# Finding the share of Se replaced by S that gives GaAgHg2Se4 (I-42m) the wanted maximum zone-centre vibration frequency

For GaAgHg2Se4 (I-42m), the maximum zone-centre vibration frequency is to be brought to 258 cm⁻¹, within 20 cm⁻¹, by varying the share of Se replaced by S. Calculations with PET-OMat-S in UPET supply the values. No setting other than 0, 25, 50, 75 and 100 % is available for a run.

Run one is made at 75 % and gives 305 cm⁻¹.

Since the value is too high and one run cannot indicate the direction, 25 % is tried next and gives 292 cm⁻¹.

Since the last change fell short of the target, the search goes further, to 0 %. It yields 216 cm⁻¹.

The search ends without a match. Settings 0 % and 25 % are neighbours, and their results bracket the target of 258 cm⁻¹. Neither is within the tolerance. The nearest result is 292 cm⁻¹, from 25 %. Linear interpolation places the target at about 14 %.